# Which of the crystals of space group Cm has the wanted mean nearest-neighbour distance?

We looked for a crystal among 11 crystals of space group Cm whose mean nearest-neighbour distance is 2.3416 Å, with a tolerance of 0.0200 Å. Each candidate was calculated in turn with SevenNet-l3i5+D3(BJ) in SevenNet 0.13.0.

We already have the mean atomic mass for all candidates. It is given in the following table.

```
candidate     mean atomic mass (u)
AlIn4As4P                    81.69
AlGa5AsP5                    50.45
Ga6SeS5                      54.80
Hg3BiSbS2Cl8                 85.35
WMoSe2S2                     83.64
AlGa6InAs6P2                 66.98
Ga3AlN4                      36.52
Mg2ZnHgSe4                   78.81
Sc3AlInN5                    34.67
Zr2Se3S                      75.24
AlGa2InSb4                   96.04
```

Among crystals of space group Cm, earlier results show that a larger mean nearest-neighbour distance is mostly found where the mean atomic mass is higher. This guided our choice.

The first candidate is Sc3AlInN5, and its mean nearest-neighbour distance comes out as 2.1607 Å.

This is lower than we want, so we went to AlGa5AsP5, whose mean atomic mass of 50.45 u is higher. We get 2.3147 Å.

Drawing a straight line through the two latest results, we expect the target near a mean atomic mass of 53.21 u. The closest remaining candidate is Ga6SeS5 at 54.80 u, which gives 2.3524 Å.

So this is the crystal we were looking for.